Calculations with PET-OMat-S, performed in UPET, are used to find the biaxial strain in the (100) plane that brings the in-plane stress of W3MoO12 (I4mm) to −4.22 GPa within 0.70 GPa. Runs are possible at -1.5, -0.75, +0.75 and +1.5 % only, and no other settings were considered.

At +1.5 %, a value of 6.15 GPa is obtained. It is known that more stretching needs more tensile stress. With the value so far too high, +0.75 % was therefore calculated next, giving 3.27 GPa.

Assuming a linear dependence between the last two points, the target would be reached at about −1.20 %. At −1.5 %, the nearest setting available, −8.02 GPa is obtained. The straight line through the two latest values crosses the target at roughly −0.74 %. Accordingly, −0.75 % is chosen as the nearest available setting, and −3.73 GPa is obtained. This result meets the target within the tolerance. The search was accordingly concluded, four runs having been made in all.